Which of the 10 crystals of space group Pm has a maximum zone-centre phonon frequency without LO shift of 982.88 cm⁻¹, within 20.00 cm⁻¹? To answer this, candidates were calculated one after another with PBEsol in the unnamed code.

The mean atomic mass, which is already known for every candidate, is listed below.

| candidate | mean atomic mass (u) |
|---|---|
| Ga7BP8 | 46.67 |
| Al4SeS3 | 35.38 |
| Ga4SeS3 | 56.76 |
| ZrTi3O8 | 30.23 |
| Ba4ClF7 | 59.81 |
| Ga7BAs8 | 68.64 |
| BaCaSn2O6 | 51.08 |
| In4SeS3 | 79.30 |
| Zn4SeS3 | 54.58 |
| Hf2Ti5IrSi8 | 63.33 |

In previous work on crystals of space group Pm, crystals with a higher mean atomic mass were found for the most part to have a lower maximum zone-centre phonon frequency without LO shift. This observation informed the order in which candidates were examined.

The search started with BaCaSn2O6, yielding 759.29 cm⁻¹.

The result lies below the target. The next candidate, Al4SeS3, has a lower mean atomic mass (35.38 u) and gave 481.62 cm⁻¹.

Contrary to the rule of thumb, the value for Al4SeS3 lies further from the target, so the mean atomic mass is not all that matters. The search was continued. To raise the value, a candidate with a lower mean atomic mass was selected. ZrTi3O8, with 30.23 u, gave 985.83 cm⁻¹.

As the value lies within the tolerance, this is the crystal sought, found after three runs.